Finding the pressure that gives ZrTiSi2 (Pmmm) the wanted lattice parameter b

At what pressure does ZrTiSi2 (Pmmm) reach a lattice parameter b of 3.8612 Å, within 0.0020 Å? To find out, I run calculations with PBE in VASP 6.6.1. The setup allows runs at 0, 3, 6, 9 and 12 GPa, with no settings in between or beyond these.

Starting at 0 GPa, the calculation gives 3.8728 Å. So far the result is too high. It is known that pressure usually shortens the lattice parameters. That points to 3 GPa as the next setting, and it gives 3.8605 Å. This lies within the tolerance of the target, so the search ends here.